In this example we search 9 films that contain indium for a surface energy of 0.55 J/m², allowing 0.07 J/m², and we calculate the surface energy of one candidate at a time with PET-OMat-S in UPET 0.3.1.

The following table summarises the mean nearest-neighbour distance for all candidates, as obtained in earlier calculations.

```
candidate         crystal structure    film  mean nearest-neighbour distance (Å)
Al3In(110)                     Pmmm   9.6 Å                                2.894
GaInSb2(100)                 Pmn2_1   4.4 Å                                2.698
Mn2InB2(100)                   Cmmm   7.2 Å                                2.071
Sc2AlIn2N5(100)                C2/m   9.1 Å                                2.134
In4SbAsP2(010)                   Cm   4.3 Å                                2.579
AlGaIn2N4(11-20)               P3m1   5.1 Å                                1.935
ScInN2(10-10)                  R-3m   3.8 Å                                2.141
LiInTe2(110)                  I-42d  13.8 Å                                2.764
GaIn3As2P2(010)                  Cm   6.2 Å                                2.505
```

Since earlier results for films that contain indium mostly pair a larger mean nearest-neighbour distance with a lower surface energy, we can use the mean nearest-neighbour distance to steer the search among these candidates.

The search opens with Sc2AlIn2N5(100), whose calculated surface energy is 2.21 J/m².

Since the result is too high, Al3In(110) comes next. Its mean nearest-neighbour distance of 2.894 Å is larger. The calculation gives 0.50 J/m².

The result lies close enough to the target of 0.55 J/m², and this crystal is therefore the one sought.